Matching a target substitution energy within a set of point defects in crystals that contain gallium

We search 11 point defects in crystals that contain gallium for a substitution energy of 2.343 eV, within 0.200 eV, and calculate the substitution energy for one candidate at a time with r2SCAN in VASP. The table below lists the change in volume per atom for each candidate, taken from earlier calculations.

| candidate | crystal structure | defect | change in volume (%) |
|---|---|---|---|
| GaIn3Br3 | Pm-3m | Ge-doped, cell of 28 atoms | -0.762 |
| AlGa3P2N2 | Cm | S-doped, cell of 32 atoms | 3.968 |
| ScGaN2 | P3m1 | Sn-doped, cell of 36 atoms | 2.189 |
| Ga2In3N5 | R3m | Si-doped, cell of 30 atoms | 4.182 |
| Ti2GaAs3 | P-6m2 | P-doped, cell of 24 atoms | -5.725 |
| GaCuSn2O6 | R3 | Hg-doped, cell of 40 atoms | 2.353 |
| GaAgTe2 | I-42d | P-doped, cell of 32 atoms | 0.709 |
| Al2GaF9 | Cmmm | S-doped, cell of 24 atoms | 5.122 |
| Al3GaSb3As | R3m | Pb-doped, cell of 32 atoms | 2.411 |
| GaCuSe2 | I-42d | Ru-doped, cell of 32 atoms | -0.435 |
| GaAl3N4 | Pm | Mg-doped, cell of 32 atoms | 1.410 |

To choose the next candidate, I rely on earlier results for point defects in crystals that contain gallium: those with a larger change in volume per atom mostly have a higher substitution energy. The search opens with P-doped GaAgTe2, which gives 2.549 eV. To bring the result down, we look for a crystal with a smaller change in volume per atom. Ru-doped GaCuSe2, at -0.435 %, gives 2.439 eV. The search stops here, after two runs, because this crystal meets the target closely enough.